We want to find the pressure that brings the lattice parameter c of CuAgCl2 (P3m1) to 7.05 Å, within 0.01 Å. The lattice parameter c is calculated with PBE, using VASP 6.6.1. Runs are possible at 0, 2, 4 and 6 GPa and at no other setting.

The search begins at 0 GPa. The result is 6.91 Å.

The starting setting sat at the edge of what is available, and the value it produced is too low. That leaves only settings on one side. Running 4 GPa next gives 7.05 Å.

That is within the accepted range of the target, so the search finishes here.